The aim is to find the pressure at which the lattice parameter a of Zr2ZnInNi (Cmmm) reaches 9.8307 Å, to within 0.0100 Å. This is determined from calculations with PET-OMAD-S in UPET 0.3.1. The settings open to calculation are limited to 0, 2.5, 5 and 10 GPa.

A first run at 0 GPa yields 10.0968 Å. At this stage the result is too high. It is known that pressure usually shortens the lattice parameters, so the search moved to 2.5 GPa, which gave 10.0293 Å.

On a linear estimate from the two latest runs, the target lies near 9.9 GPa. The nearest setting is 10 GPa, giving 9.8249 Å. This meets the target within the tolerance, so the search is complete after three runs.